At which biaxial strain in the (0001) plane does the density of LaLuO3 (P3m1) reach 8.410 g/cm³, within 0.020 g/cm³? You answer this with MACE-MPA-0+D3(BJ) calculations in MACE 0.3.16. Only the settings 0, +1, +2 and +3 % are available for runs.

At 0 %, the first calculation yields 8.445 g/cm³. The current value is too high. From physics we know that stretching a crystal usually lowers its density, so +2 % is the sensible next choice. It yields 8.297 g/cm³. You now know the target lies between 0 % and +2 %. A run at +1 % gives 8.368 g/cm³. The target of 8.410 g/cm³ lies between the results for 0 % and +1 %, which are neighbours among the available settings. Neither result falls within the tolerance, so the search ends without a match. The closest is 0 % with 8.445 g/cm³, and linear interpolation puts the target at about +0.5 %.

All runs from the steps above appear in the next table, in the order in which they were made.

| strain (%) | density (g/cm³) |
|---|---|
| 0 | 8.445 |
| 2 | 8.297 |
| 1 | 8.368 |